Finding the strain along [001] under uniaxial stress that gives SrAgSF (P4/nmm) the wanted minimum optical phonon frequency

The aim is to locate the strain along [001] under uniaxial stress for which SrAgSF (P4/nmm) has a minimum optical phonon frequency of 44.25 cm⁻¹, accurate to 0.50 cm⁻¹, and VASP calculations at the PBEsol level serve this purpose. In practice this question can only be addressed at -3.6, -2.4, -1.2 and 0 %, since these are the only settings at which runs are possible.

At -1.2 %, the initial calculation yields 40.71 cm⁻¹. Being too low, the value calls for a second run to find the direction, and at 0 % this yields 37.14 cm⁻¹. Drawing a straight line through the last two points suggests roughly -2.4 %, so the run is made at the nearest setting, -2.4 %, which yields 44.13 cm⁻¹. This lies within the tolerance, and the search ended there.